## Finding a suitable effective hole mass among crystals that contain germanium

The aim is to find, among 12 crystals that contain germanium, a crystal whose effective hole mass is 2.74 mₑ to within 0.05 mₑ. Candidates were calculated one after another using PBEsol in GPAW. The table below gives, for each candidate, the band gap obtained in earlier calculations.

| candidate | band gap (eV) |
|---|---|
| TiGeC2 (P3m1) | 1.31 |
| Cu4SiGeS6 (P1) | 0.48 |
| CaMgGe (half-Heusler) | 0.64 |
| SiGeP2O (Cc) | 1.00 |
| CsGeI2Cl (Pmm2) | 0.66 |
| HfSiGeSnO8 (P2) | 2.49 |
| ZrSi2GeN4O2 (P1) | 3.30 |
| HfPtGe (half-Heusler) | 1.14 |
| GeSnO3 (Amm2) | 1.32 |
| Sr2Ca2SiGe (Pmn2_1) | 0.38 |
| SiGeSnN4 (Cm) | 1.10 |
| ZnCu2GeS4 (I-42m) | 0.39 |

In earlier results for crystals that contain germanium, crystals with a larger band gap have mostly shown a larger effective hole mass. This observation is used to choose among the candidates.

1. For Sr2Ca2SiGe, the first candidate, the calculated effective hole mass is 0.46 mₑ.
2. The value lies below the target. HfSiGeSnO8, whose band gap is larger at 2.49 eV, is therefore calculated next and gives 2.71 mₑ.

The result falls within the tolerance, so this crystal is the one that was looked for, and the search ends after two runs.